**A target in-plane stress for GaInSbAs (R3m): search over the biaxial strain in the (0001) plane**

The in-plane stress of GaInSbAs (R3m) is to be brought to -1.20 GPa, within 0.20 GPa. The required biaxial strain in the (0001) plane is found by runs with LDA, done in GPAW. Only the settings -2, -1, +1 and +2 % are available for runs.

The search is started at -2 %. The result is -2.24 GPa.

The present value is too low. The side to search is set by a known relation: more stretching needs more tensile stress. Accordingly -1 % is used. It yields -1.10 GPa.

With this, the tolerance is met after two runs. No further runs are made.

The exact target, -1.20 GPa, is expected at about -1.09 % by interpolation between the runs.